The question for this entry: at which strain along [11-20] under uniaxial stress does the transverse strain of MgZn2CdS4 (P3m1) reach 0.5 %, within 0.1 %? We answer it with PBE+D3(BJ) calculations in SIESTA. The setup allows runs at -1.5, -0.75, +0.75 and +1.5 % and at nothing in between.

Starting point: +1.5 %, which gives −0.5 %.

Our last value was too low, and since a crystal that is stretched in one direction usually shrinks across it, we know where to look next. The run at +0.75 % gives −0.2 %.

Drawing a straight line through the last two points puts the target near −1.00 %. So we go to −0.75 %, which gives 0.2 %.

The linear estimate from the two latest results is about −1.87 %. At −1.5 %, the nearest available setting, the result is 0.5 %.

That is within the tolerance, so the search ends here.